A search over thickness of a film with (100) faces for a chosen band gap of Zn5Se2S3 (C2)

To find the thickness of a film with (100) faces at which Zn5Se2S3 (C2) had a band gap of 1.51 eV, within 0.04 eV, a series of PBEsol calculations was run in the unnamed plane-wave code. The calculations were restricted to the settings 4.3, 8.6, 13 and 17.3 Å, and no other values were accessible.

Starting at 17.3 Å, the first result was 1.32 eV.

At the outermost setting the value was too low. This left the settings on one side only, and of these 8.6 Å was taken next. It gave 1.50 eV.

This met the target within the tolerance, which concluded the search.